### Adjusting thickness of a film with (001) faces to reach a target band gap in Ag2SeO4 (Fddd)

This search finds the thickness of a film with (001) faces that brings the band gap of Ag2SeO4 (Fddd) to 1.37 eV, with a tolerance of 0.03 eV. All runs were done with BLYP+D3(BJ) in SIESTA 5.4.2. Keep in mind that the geometries come from an earlier relaxation with HSE06. Keep in mind that the calculations are available at 6.3, 9.4, 12.5 and 15.7 Å and at no other settings.

Starting at 15.7 Å, we obtain 0.80 eV. We began at the edge of the range of settings, and the value fell short. The search can only continue on the remaining side, and the next candidate is 12.5 Å, giving 0.88 eV. Right direction, not far enough. At 9.4 Å, further along, we get 0.97 eV. The last step went the right way but not far enough. Going further, to 6.3 Å, gives 1.39 eV. This is acceptably close to the target of 1.37 eV, so the search is complete.